# Screening films that contain aluminium for a target maximum atomic spin moment

The search covers 11 films that contain aluminium. Sought: a maximum atomic spin moment of 1.966 μB within 0.100 μB, calculated with LDA in FLEUR MaX-R8.1, one candidate per run. The crystal structures were relaxed beforehand with PBEsol. Density of states near the Fermi level of each candidate, from earlier calculations:

<table>
<tr><th>candidate</th><th>crystal structure</th><th>film</th><th>DOS within 0.2 eV of the Fermi level (states/eV per atom)</th></tr>
<tr><td>AlCo2Ru(110)</td><td>–</td><td>8 Å, Ru at the surface</td><td>1.34</td></tr>
<tr><td>Al5Fe2Ni7(110)</td><td>–</td><td>14 Å, Fe at the surface</td><td>0.71</td></tr>
<tr><td>AlCoAgIr(110)</td><td>–</td><td>8 Å, Ag at the surface</td><td>1.08</td></tr>
<tr><td>Al2CoCu(110)</td><td>P4/mmm</td><td>10.1 Å</td><td>0.60</td></tr>
<tr><td>MnAl2Fe(110)</td><td>P4/mmm</td><td>8.1 Å</td><td>1.00</td></tr>
<tr><td>HfTi6Al(0001)</td><td>–</td><td>9 Å, Al at the surface</td><td>1.63</td></tr>
<tr><td>AlCo2Pt(110)</td><td>–</td><td>8 Å, Pt at the surface</td><td>1.30</td></tr>
<tr><td>MnAlGe(001)</td><td>P4/nmm</td><td>17.5 Å</td><td>0.69</td></tr>
<tr><td>AlFe(110)</td><td>CsCl type</td><td>4.0 Å</td><td>1.09</td></tr>
<tr><td>MnAlNi2(110)</td><td>–</td><td>8 Å, Mn at the surface</td><td>0.65</td></tr>
<tr><td>MnAl2Pt3(110)</td><td>–</td><td>13 Å, Mn at the surface</td><td>0.51</td></tr>
</table>

Guide for the search: in films that contain aluminium, earlier results pair a higher density of states near the Fermi level mostly with a smaller maximum atomic spin moment.

First run on Al5Fe2Ni7(110): 2.857 μB.

The result is too high. The next candidate is MnAl2Fe(110), with a higher density of states near the Fermi level of 1.00 states/eV per atom. It gives 2.637 μB.

A higher density of states near the Fermi level should lower the result. Candidate AlFe(110) (1.09 states/eV per atom) gives 1.906 μB.

This crystal meets the target within tolerance, found after three runs. End of search.